### Defect formation energy across indium vacancies: finding a suitable candidate

The task is to find which of 13 indium vacancies has a defect formation energy of 6.635 eV, within 0.300 eV. The defect formation energy is computed with SevenNet-0 in SevenNet, one candidate at a time. Previous calculations provide the outward shift of the neighbours for every candidate:

\begin{tabular}{lrrr}
\hline
candidate & crystal structure & defect & mean outward shift of neighbours (Å) \\
\hline
GaIn3As4 & Cm & In vacancy (site 3 of 3), cell of 31 atoms & -0.35 \\
In4Au & I4/mmm & In vacancy (12-fold site), cell of 24 atoms & -0.02 \\
ScAl2InN4 & P3m1 & In vacancy, cell of 31 atoms & 0.11 \\
Al5In2P7 & R3m & In vacancy (site 1 of 2), cell of 41 atoms & -0.42 \\
In3AsP2 & I-4m2 & In vacancy (next to 4 P), cell of 29 atoms & -0.29 \\
Ga2In2AsP3 & Pmm2 & In vacancy (next to 2 As and 2 P), cell of 31 atoms & -0.41 \\
In2CdO4 & Imma & In vacancy (6-fold site), cell of 27 atoms & 0.25 \\
AlIn2Sb3 & P3m1 & In vacancy (site 1 of 4), cell of 35 atoms & -0.36 \\
AlGaInSb3 & Cm & In vacancy (site 2 of 2), cell of 23 atoms & -0.29 \\
AlInO3 & R32 & In vacancy, cell of 39 atoms & 0.13 \\
InBP2 & R3m & In vacancy, cell of 27 atoms & -0.38 \\
GaIn3O6 & R3 & In vacancy (site 2 of 3), cell of 39 atoms & 0.16 \\
In2Ni3S2 & R-3m & In vacancy (6-fold site), cell of 27 atoms & 0.08 \\
\hline
\end{tabular}

Among indium vacancies, a larger outward shift of the neighbours has mostly gone with a higher defect formation energy in earlier results, and this guides which candidate to try next. First up is the In vacancy in GaIn3As4, with a calculated defect formation energy of 1.763 eV. That is below the target, so the next candidate should have a larger outward shift of the neighbours: the In vacancy in ScAl2InN4, whose outward shift of the neighbours is 0.11 Å. It gives 4.963 eV. Too low. We move to a crystal with a larger outward shift of the neighbours, namely the In vacancy in In2CdO4 (0.25 Å), which gives 7.818 eV. According to a straight line through the two most recent results, the target corresponds to an outward shift of the neighbours of about 0.19 Å. The candidate closest to this value is the In vacancy in GaIn3O6, with 0.16 Å, and it produces 7.841 eV. The In vacancy in GaIn3O6 did not follow the rule of thumb and moved the result away from the target. We continue, keeping in mind that outward shift of the neighbours is not the whole story. Since the value is too high, the next choice is the In vacancy in AlInO3, whose outward shift of the neighbours of 0.13 Å is smaller. It yields 6.577 eV. That meets the requirement, and this crystal is the one the search was after. The search took five runs.